Among 11 aluminium-doped crystals, a crystal with a substitution energy of -2.91 eV ± 0.20 eV is sought. Candidates are calculated one by one with PET-OMat-S in UPET.

Values of the change in volume per atom from earlier calculations are given for each candidate in the table below.

| candidate | crystal structure | defect | change in volume (%) |
|---|---|---|---|
| Ag | fcc | Al-doped, cell of 27 atoms | -0.7 |
| NaH | rock salt | Al-doped, cell of 32 atoms | 3.8 |
| MoSn3S8 | R-3m | Al-doped, cell of 24 atoms | -3.1 |
| Mg4GaBi | R-3m | Al-doped, cell of 24 atoms | -0.7 |
| Ga2InN3 | Cmc2_1 | Al-doped, cell of 24 atoms | -3.3 |
| Si3C | P-4m2 | Al-doped, cell of 32 atoms | -0.3 |
| BaGa2H2 | P-3m1 | Al-doped, cell of 30 atoms | 0.3 |
| SiGe4 | R-3m | Al-doped, cell of 30 atoms | 0.2 |
| Si9Ge7 | Pm | Al-doped, cell of 32 atoms | 0.9 |
| Zr2SiSnO8 | I-4m2 | Al-doped, cell of 48 atoms | 0.8 |
| Ga2In3N5 | Cm | Al-doped, cell of 30 atoms | -2.8 |

The selection uses a trend seen in earlier results for aluminium-doped crystals: a larger change in volume per atom mostly comes with a higher substitution energy. First, Al-doped MoSn3S8 is calculated, giving -1.21 eV. Too high. Moving to a smaller change in volume per atom, Al-doped Ga2InN3 (-3.3 %) is calculated next and gives -2.81 eV. This is within the tolerance of the target, so this crystal is the one sought.